## Finding the right biaxial strain in the (001) plane for a chosen mean nearest-neighbour distance in CdGePbS4 (I-4)

The question here is which biaxial strain in the (001) plane brings the mean nearest-neighbour distance of CdGePbS4 (I-4) to 2.361 Å, within 0.001 Å. We answer it with PBEsol calculations in VASP. The choice is limited to the settings that can actually be calculated, namely -1.2, 0, +1.2 and +2.4 %.

A first calculation at 0 % yields 2.358 Å. With the current value too low, we can use a simple physical fact. Stretching a crystal usually moves its atoms apart. Following this, the search moves to +2.4 % and obtains 2.365 Å. A straight line through the last two runs reaches the target at about +1.0 %. The nearest available setting is +1.2 %, which gives 2.361 Å. This meets the target of 2.361 Å within the tolerance, so no further runs are needed. In all, the search took three runs.